The task is to find a crystal among 9 crystals that contain nickel whose volume per atom is 17.1 Å³. A deviation of 0.5 Å³ is allowed. We calculate one candidate after another with vdW-DF-cx in SIESTA 5.4.2.

The following table gives the known mean atomic mass of every candidate.

| candidate | structure | mean atomic mass (u) |
|---|---|---|
| NiPdSn8 | C222 | 111.48 |
| CoNi | P4/mmm | 58.81 |
| NiRuSn8 | I-4c2 | 110.94 |
| Ni4SiGe3 | Pm | 60.09 |
| Ni2W3 | P4/mmm | 133.78 |
| CoNi2Si2Ge | Pm | 50.85 |
| FeNi | P4/mmm | 57.27 |
| Mn2CoNi | P2/m | 56.88 |
| V2MnNi | P4/mmm | 53.88 |

Among crystals that contain nickel, a higher mean atomic mass mostly goes with a larger volume per atom. This is known from earlier results. It guides the choice of candidates.

1. The first calculation is for FeNi. It gives 10.8 Å³.
2. Too low. We move to a higher mean atomic mass and choose NiRuSn8 (110.94 u). The result is 23.0 Å³.
3. This is too high. So we pick a crystal with a lower mean atomic mass: Ni4SiGe3, with 60.09 u. It gives 13.2 Å³.

The search ends here without a match. Based on the results so far and the rule that guided the search, the wanted crystal should have a mean atomic mass between 60.09 u and 110.94 u. None of the untried candidates has a mean atomic mass in that range. The closest result was that of Ni4SiGe3, with 13.2 Å³. The search took three runs in total.